We want to find the biaxial strain in the (001) plane at which Si5GeN8 (Pm) has a volume per atom of 11.14 Å³, give or take 0.02 Å³. To find it, we run PBE calculations in VASP 6.6.1. The available settings are limited to -1.5, -0.75, 0, +0.75 and +1.5 %.

We start at 0 % and get 10.94 Å³. Our current value is too low, and stretching a crystal usually gives it more volume. The search therefore moves to +1.5 %, which gives 11.15 Å³. The search is complete after two runs. The setting +1.5 % gives 11.15 Å³, which meets the target of 11.14 Å³.